**Finding the right strain along [0001] under uniaxial stress for the transverse strain of CoIr2Ru3 (P-3m1)**

In this part we want to find the strain along [0001] under uniaxial stress at which the transverse strain of CoIr2Ru3 (P-3m1) reaches -0.11 %, within 0.03 %. To answer this we ran calculations with PET-OMat-S in UPET. The calculations could be done at -1.5, -0.75, +0.75 and +1.5 % only.

The first run, at +1.5 %, gives -0.24 %. So far the value is too low. We know that a crystal that is stretched in one direction usually shrinks across it, so the next step was +0.75 %, which gave -0.12 %. This is close enough to -0.11 %, and we are done after two runs.